## Determination of the biaxial strain in the (0001) plane at which Na3BrCl2 (P-6m2) attains a prescribed in-plane stress

It is asked at which biaxial strain in the (0001) plane the in-plane stress of Na3BrCl2 (P-6m2) reaches -1.700 GPa, within 0.200 GPa. The question is answered by calculations with PW91 in SIESTA. The settings open to calculation are restricted to -3, -1.5, +1.5 and +3 %.

A value of -0.831 GPa results from the first run, at -1.5 %.
The value obtained so far is too high. Since more stretching needs more tensile stress, the next run is made at -3 %, which gives -1.742 GPa.
Since this falls within the tolerance, the search is complete, two runs having been made.